The question is at which biaxial strain in the (100) plane the mean nearest-neighbour distance of ZrHfN (Cmmm) comes to 2.2463 Å to within 0.0009 Å. It is answered by calculations with PBE in CP2K. The available settings are limited to -2.4, -1.6, -0.8 and 0 %, and each run uses one of these.

Starting at 0 %, the calculation yields 2.2483 Å. The current result is too high. It is known that stretching a crystal usually moves its atoms apart, so the search moves to -1.6 %, where the value is 2.2427 Å. Drawing a straight line through the two latest results puts the target near -0.57 %, so the next run is at -0.8 %. It gives 2.2458 Å. The value is within the tolerance, which ends the search after three runs.

Each of the runs described is set out in the table that follows, in the order performed.

```
strain (%)  mean nearest-neighbour distance (Å)
0                                        2.2483
-1.6                                     2.2427
-0.8                                     2.2458
```